For Ca2LaPC (P4mm), the pressure is sought at which the density of states near the Fermi level equals 0.331 states/eV per atom to within 0.010 states/eV per atom. The runs were made in VASP 6.6.1 with PBEsol. Calculations can be carried out only at the following settings: 0, 2, 4 and 6 GPa.

A first run was made at 0 GPa, giving 0.113 states/eV per atom.

The first run was made at an end of the available range, and the value obtained was too low. Only settings on one side therefore remain, and 2 GPa is used next. A value of 0.141 states/eV per atom is obtained.

The direction of the last step was correct, but it did not go far enough. At 4 GPa, further on, 0.324 states/eV per atom was obtained.

This agrees with the target of 0.331 states/eV per atom within the tolerance. The search is therefore completed, after three runs.